The search covers 12 crystals that contain oxygen. Band gap is calculated successively with DD-r2SCANH in VASP until a value within 0.200 eV of 8.059 eV is found. Crystal structures were relaxed with PBEsol before these calculations.

Each candidate is listed with its known mean atomic mass.

| candidate | structure | mean atomic mass (u) |
|---|---|---|
| BaMg2O3 | Immm | 39.0 |
| Mg2GeO4 | spinel | 26.5 |
| Na2ScH4ClO4 | P4/nmm | 16.2 |
| LaAl2BiO6 | P-3m1 | 49.8 |
| SrMg2O3 | Immm | 30.7 |
| Na2GaH4ClO4 | P4/nmm | 18.3 |
| SrSnO3 | R-3c | 50.9 |
| Na2BH4ClO4 | P4/nmm | 13.4 |
| Al2O3 | Cmcm | 20.4 |
| MgZnGeO4 | Imma | 32.3 |
| ZrHfMo4O16 | C2/m | 41.3 |
| Al2O3 | I4/mmm | 20.4 |

Trend used for selection, valid for crystals that contain oxygen: a higher mean atomic mass usually goes with a smaller band gap, according to earlier results. Na2BH4ClO4 is calculated first. Result: 9.334 eV. The result exceeds the target. The next choice, Al2O3 (Cmcm), has a higher mean atomic mass of 20.4 u and gives 8.021 eV. Search complete: this crystal meets 8.059 eV.